The aim is the biaxial strain in the (001) plane at which the Fermi velocity of WMo3 (P2/m) comes to 6.988 ×10⁵ m/s, within 0.007 ×10⁵ m/s. The runs use PBEsol in GPAW 26.7.0. No setting other than -0.75, 0, +0.75 and +1.5 % can be run.

At 0 %, the first run yields 7.130 ×10⁵ m/s. This is too high, and a single run does not show which way to go. A second run at +1.5 % gives 6.989 ×10⁵ m/s. This matches the target within the tolerance. The search ends here, after two runs.